Finding the biaxial strain in the (11-20) plane that gives GeSiC2 (P3m1) a chosen minimum direct gap

The aim here is to find the biaxial strain in the (11-20) plane at which GeSiC2 (P3m1) has a minimum direct gap of 3.080 eV, within 0.030 eV. The minimum direct gap was calculated with PBEsol in the unnamed plane-wave code. Only the settings 0, +1.2, +2.4 and +3.6 % are accessible in these calculations.

The first run, at 0 %, gives 3.689 eV. Because the first run was made at an extreme setting and its value came out too high, the search can move in one direction only. With +2.4 %, the result is 3.307 eV. Fitting a straight line to the last two points gives an estimate of about +3.8 %. The next run is at the nearest available setting, +3.6 %, and gives 3.060 eV. With 3.060 eV at +3.6 %, the target is met, after three runs.